For CsCdF3 (cubic perovskite), I searched for the strain along [110] under uniaxial stress that gives a transverse strain of 0.732 % within 0.070 %, using PBEsol in SIESTA. The setting can only take the values -2, -1, +1 and +2 %.

I began at +2 % and got -0.645 %. The value so far is too low. Since a crystal that is stretched in one direction usually shrinks across it, the next setting to try is +1 %, which gives -0.326 %. A straight-line estimate through the last two runs gives about -2.3 %. Running the nearest setting, -2 %, yields 0.700 %. That is close enough to 0.732 % to be within the tolerance, so no further runs are needed.